Search over pressure for the lattice parameter c of TaAl3 (I4/mmm)

At which pressure does TaAl3 (I4/mmm) reach a lattice parameter c of 8.36 Å, within 0.01 Å? Runs with r2SCAN in the unnamed plane-wave code answer this. Only 0, 3, 6 and 9 GPa are open for calculation.

Run 1: 3 GPa, result 8.45 Å. Current result: too high. Because pressure usually shortens the lattice parameters, 6 GPa is the setting to try next. The run gives 8.39 Å. Still short of the target. Further on, at 9 GPa: 8.34 Å. The target of 8.36 Å is bracketed by the neighbouring settings 6 GPa and 9 GPa, yet both results miss the tolerance. The nearer one is 9 GPa, giving 8.34 Å. A straight line between them reaches 8.36 Å at about 7.8 GPa. No available setting meets the target.